Finding the strain along [001] under uniaxial stress that gives TiAl4Co2 (Cm) a target mean nearest-neighbour distance

This entry searches for the strain along [001] under uniaxial stress at which TiAl4Co2 (Cm) has a mean nearest-neighbour distance of 2.484 Å, within 0.001 Å. All runs use PBEsol in VASP 6.6.1. Runs are available only at -2.25, -1.5, -0.75 and 0 %.

Starting at -0.75 % gives 2.488 Å.

So far the value is too high. The search moves to -1.5 % because stretching a crystal usually moves its atoms apart. Result: 2.484 Å.

That is close enough to 2.484 Å. Search done after two runs.